Of 10 crystals that contain aluminium, one is sought whose band gap comes to 1.63 eV, within 0.20 eV. Each candidate is calculated in turn with r2SCAN in the unnamed code.

From earlier calculations, the candidates have the following values of formation energy:

```
candidate,structure,formation energy (eV/atom)
AlSb,NiAs type,0.0153
AlGaP2O8,C2,-2.5796
Al4As3P,Amm2,-0.6562
AlGa2AsP2,C222_1,-0.5631
Al3NiCu2,P-3m1,-0.3832
AlGa7N8,Cm,-0.7744
Ta3Al4C6,R-3m,-0.4312
AlGa5P6,Cm,-0.5621
Al2SbAs,Pmm2,-0.4155
TaAlO4,Cmc2_1,-2.9504
```

Among crystals that contain aluminium, a higher formation energy has mostly gone with a smaller band gap in earlier results, and the search uses this as a guide.

The calculation for TaAlO4 comes first and yields 3.85 eV.

The value is too high. With a higher formation energy of -2.5796 eV/atom, AlGaP2O8 is next and gives 5.75 eV.

For AlGaP2O8, the result moved the wrong way. The formation energy is therefore not the only guide. Since the value lies above the target, Al3NiCu2 is chosen next for its higher formation energy of -0.3832 eV/atom. It yields 0.00 eV.

A straight line through the last two results puts the target at a formation energy of about -1.0058 eV/atom. Of the crystals left, AlGa7N8 comes nearest (-0.7744 eV/atom) and gives 2.64 eV.

By a linear estimate, the target lies at a formation energy of about -0.6247 eV/atom. The next candidate is Al4As3P, nearest at -0.6562 eV/atom, with a result of 1.66 eV.

This crystal meets the target of 1.63 eV within the tolerance and is the one that was looked for.